Target density: candidates among crystals with the rock-salt structure

The aim is to find, among 17 crystals with the rock-salt structure, one with a density of 8.039 g/cm³ to within 0.200 g/cm³. Each candidate is calculated in turn with PW91 in Quantum ESPRESSO. For every candidate, the mean atomic mass is known beforehand and given below.

```
candidate  mean atomic mass (u)
YSe                          84
TiN                          31
ScP                          38
PbTe                        167
ZnO                          41
TiC                          30
ScAs                         60
ScBi                        127
GeTe                        100
PbSe                        143
ScN                          29
RbI                         106
AgCl                         72
ScSb                         83
TaN                          97
MgO                          20
LiBr                         43
```

Earlier results for crystals with the rock-salt structure show that those with a higher mean atomic mass mostly have a higher density. This guides the choice of candidates. The first candidate is ScSb, and its density comes out as 5.450 g/cm³. The result falls short of the target. We move to a higher mean atomic mass and take ScBi (127 u), which yields 7.724 g/cm³. The straight line through the last two results reaches the target at a mean atomic mass of about 133 u. Next is PbSe, whose mean atomic mass of 143 u is nearest, and the result is 7.960 g/cm³. That meets the target of 8.039 g/cm³ within the tolerance. The search ends here, after three runs.